We sought the share of O replaced by S at which the formation energy of ZnAg2SiO4 (Pc) reached −1.39 eV/atom to within 0.05 eV/atom, using r2SCAN calculations in VASP 6.6.1. Runs were possible only at 0, 25, 62.5, 87.5 and 100 %.

The search began at 87.5 %, with a result of −0.73 eV/atom. As the value was too high and the direction unclear, we made a second run at 62.5 %. The result was −0.99 eV/atom.

Following a straight line through the previous two runs to about 24 %, we ran at the nearest setting, 25 %, and obtained −1.38 eV/atom. The value was within the tolerance, which ended the search.